Which of 14 crystals that contain barium has a maximum zone-centre phonon frequency without LO shift of 674 cm⁻¹, within 20 cm⁻¹? Candidates are calculated one after another with r2SCAN in the unnamed plane-wave code. From earlier calculations, the bulk modulus of every candidate is already known:

| candidate | structure | bulk modulus (GPa) |
|---|---|---|
| Ba3Hf2SnO9 | P4/mmm | 166.9 |
| BaSrPCl | P4/mmm | 39.4 |
| BaMg2Hg3O6 | C2/m | 79.9 |
| Ba2MgTeO6 | Fm-3m | 126.0 |
| Ba3ZrSn2O9 | P4/mmm | 159.9 |
| Ba2NbAlO6 | P4/mmm | 170.0 |
| Ba3ZrSn2O9 | P-3m1 | 160.6 |
| Ba2TaAlO6 | Fm-3m | 178.1 |
| BaTiO3 | cubic perovskite | 180.8 |
| Ba3ZrHf2O9 | P-3m1 | 168.4 |
| BaScBO3F2 | P-62c | 69.3 |
| Ba2SrF6 | P-3m1 | 64.3 |
| CsBa2AsBr2 | P-6m2 | 22.0 |
| BaZrAg2Te4 | Cmm2 | 21.4 |

Earlier results for crystals that contain barium show that those with a higher bulk modulus mostly have a higher maximum zone-centre phonon frequency without LO shift. This guides the choice among the candidates.

1. A first calculation, for Ba2MgTeO6, yields 718 cm⁻¹.
2. Too high a value calls for a lower bulk modulus. The candidate BaMg2Hg3O6, with 79.9 GPa, is calculated next and gives 677 cm⁻¹.

The search ends here, since this crystal meets the target of 674 cm⁻¹.